Which biaxial strain in the (0001) plane gives HfS2 (CdI2 type) a strain normal to the plane of −0.5 %? A deviation of up to 0.1 % is accepted. The strain normal to the plane is calculated with PBE+D3(BJ) in VASP 6.6.1. The choice of setting is limited to -3, -1.5, +1.5 and +3 %.

We start at −3 % and get 1.0 %. Current value: too high. Because a crystal that is stretched in a plane usually gets thinner across it, we move to −1.5 %. Result: 0.5 %.

A straight line through the last two runs reaches the target near +1.5 %. The nearest available setting is +1.5 %, which gives −0.6 %. This meets the target, −0.5 %, within the tolerance. The search took three runs.